YNbO4 (P2_1): finding the pressure that gives the wanted band gap

Target: a band gap of 2.45 eV for YNbO4 (P2_1), within 0.01 eV. To get there, the pressure is changed and each run is calculated in Quantum ESPRESSO 7.5 with PBEsol. Calculations are limited to 0, 1.5, 3 and 6 GPa.

At 0 GPa the result is 2.60 eV.

With the first run at the end of the range and the result too high, the search can only go one way. 3 GPa comes next and gives 2.48 eV.

Moving further in the same direction, to 6 GPa, gives 2.45 eV.

Close enough to 2.45 eV. Stopped after three runs.

The table gives every run from this search, in order of execution.

| pressure (GPa) | band gap (eV) |
|---|---|
| 0 | 2.60 |
| 3 | 2.48 |
| 6 | 2.45 |